Among 9 films that contain zirconium, one with an ionisation energy of 8.88 eV, within 0.09 eV, is sought. The ionisation energy is obtained with PBE0@PBE in GPAW, one candidate per run. Geometries come from a prior relaxation with PBEsol.

The table lists the band gap of each candidate, taken from earlier calculations.

```
candidate       crystal structure                    film  band gap (eV)
Ca2ZrSnS6(010)             P2_1/c                   7.0 Å           2.89
Zr3S2O4(100)                    –   8 Å, S at the surface           3.23
ZrGeSO3(001)                    –  10 Å, S at the surface           3.04
ZrO2(100)                  Pca2_1                   5.3 Å           6.40
ZrS2(010)                  P2_1/c                   9.5 Å           2.43
ZrSiO4(100)              I4_1/amd                   9.9 Å           7.08
ZrHfO4(110)                I4_1/a                   7.1 Å           6.31
ZrGeO4(001)                I4_1/a                   5.3 Å           6.36
Zr3Se2O4(001)                   –  8 Å, Se at the surface           2.57
```

Earlier results for films that contain zirconium show that those with a larger band gap mostly have a higher ionisation energy. This guides the choice of the next candidate. The search starts with Ca2ZrSnS6(010), which gives 6.87 eV. Below target. Next is ZrHfO4(110), chosen for its larger band gap (6.31 eV), with the result 7.39 eV. Since the value is below the target, a crystal with a larger band gap is chosen next. This is ZrSiO4(100) (7.08 eV), which gives 9.10 eV. The value exceeds the target, so the search moves to a smaller band gap. ZrO2(100), at 6.40 eV, gives 8.94 eV. This crystal meets the target, which ends the search.